**Search over pressure for a chosen lattice parameter a of Ti2InN (P6_3/mmc)**

This search looks for the pressure that brings the lattice parameter a of Ti2InN (P6_3/mmc) to 2.997 Å, to within 0.004 Å, using PBEsol calculations in VASP 6.6.1. The set of permitted settings is limited to 0, 3, 6, 9 and 12 GPa.

The initial run is made at 12 GPa and gives 2.981 Å.
The current value is too low. Since pressure usually shortens the lattice parameters, the next run uses 6 GPa, which gives 3.014 Å.
The last two runs define a straight line that meets the target at about 9.1 GPa. The nearest possible setting, 9 GPa, yields 2.997 Å.
That lies within the tolerance, which ends the search.